Finding a crystal with a wanted formation energy among crystals that contain bismuth

This search goes through 16 crystals that contain bismuth looking for a formation energy of -0.4621 eV/atom within 0.1000 eV/atom. The formation energy of each candidate comes from a separate SevenNet-l3i5 calculation in SevenNet. Each candidate's volume per atom is known from previous calculations and is listed below.

| candidate | volume per atom (Å³) |
|---|---|
| RbBiO2 (R-3m) | 19.272 |
| BaCd2BiSb (P3m1) | 34.852 |
| NbBiSb2O10 (Pm) | 14.740 |
| TaPb2BiS6 (C2/m) | 25.593 |
| TaPb2BiO6 (Amm2) | 17.978 |
| ScAlBi2O6 (C2/m) | 12.847 |
| Mg2Bi (I4/mmm) | 25.726 |
| Ba2NbBiO6 (I4/m) | 16.319 |
| KBiF4 (R-3m) | 17.718 |
| Ni6BiSb5 (R32) | 17.887 |
| TiAlBi2O6 (Fm-3m) | 11.618 |
| KHf2BiO6 (Amm2) | 14.411 |
| Ga5BiSb4 (R3m) | 30.346 |
| Ba5SrGaBiO2 (Pmm2) | 33.266 |
| BiSbN2Cl2 (Cmmm) | 19.494 |
| SrCuBiS3 (Cmcm) | 23.011 |

Among crystals that contain bismuth, a larger volume per atom has mostly gone with a higher formation energy in earlier results, and the search uses this to choose candidates.

For SrCuBiS3, the first candidate, we get -0.9100 eV/atom.

Since we fell short, the next choice is Mg2Bi, with a larger volume per atom of 25.726 Å³. Its result is -0.0286 eV/atom.

The last two results, joined by a straight line, point to a volume per atom near 24.391 Å³. Running TaPb2BiS6, whose volume per atom of 25.593 Å³ is the nearest among those left, gives -0.5601 eV/atom.

That matches -0.4621 eV/atom within the tolerance, so this crystal is the one, found after three runs.